One of 11 crystals of three elements is to be found whose maximum zone-centre phonon frequency without LO shift is 727.8 cm⁻¹, to within 20.0 cm⁻¹. PET-MAD-S 1.6 calculations in UPET 0.3.1 treat one candidate at a time. The volume per atom of each candidate is known from earlier calculations and listed below.

| candidate | structure | volume per atom (Å³) |
|---|---|---|
| K5AgSe3 | P-62m | 36.34 |
| Pt4GePb | P-6m2 | 16.92 |
| Ti3NbSi4 | Pm | 14.89 |
| Ta5NbN6 | P-62m | 11.44 |
| Ta3VO10 | Pm | 13.26 |
| Sc4GaN5 | R-3m | 10.87 |
| GaInBi2 | R-3m | 28.38 |
| SrPbF4 | P4/mmm | 16.79 |
| Sn4SeS7 | R3m | 24.01 |
| TiSnS4 | Imma | 21.83 |
| Sn3TeS2 | P-3m1 | 27.15 |

The choice uses a trend from earlier results for crystals of three elements: where the volume per atom is larger, the maximum zone-centre phonon frequency without LO shift is mostly lower. For Sn4SeS7, the first candidate, the maximum zone-centre phonon frequency without LO shift is 320.6 cm⁻¹. Too low, so next a crystal with a smaller volume per atom: Ta5NbN6, at 11.44 Å³. It gives 737.3 cm⁻¹. This matches the target of 727.8 cm⁻¹, so this crystal is the one sought. The search ends after two runs.